Screening crystals of three elements for a target effective electron mass

Target: an effective electron mass of 1.01 mₑ within 0.04 mₑ, among 12 crystals of three elements. Each candidate is calculated in turn with rSCAN in VASP 6.6.1. Geometries come from a relaxation with PBE+D3(BJ).

Earlier calculations give the band gap of each candidate:

```
candidate  structure  band gap (eV)
B4PN3           Imm2            0.7
BaSiN2           R3m            1.1
B2PN            Cmm2            0.8
Sb3AsO6         P2_1            3.3
Al4Se3S         P3m1            1.5
In2SeS         P-3m1            1.0
SiGeN2           R3m            2.0
PtSnS4          C2/m            0.7
Sb3As5O12         P1            3.6
SiPbN2           R3m            1.3
In4Se3S         P3m1            0.8
GaInSe2       P6_3mc            0.8
```

Earlier results for crystals of three elements show that a larger band gap mostly goes with a larger effective electron mass. This guides the choice of candidates.

Candidate 1 is In4Se3S, with an effective electron mass of 0.11 mₑ. Since the result falls short, the next pick has a larger band gap: Sb3As5O12 at 3.6 eV, yielding 1.01 mₑ. Close enough to 1.01 mₑ, so this is the crystal sought.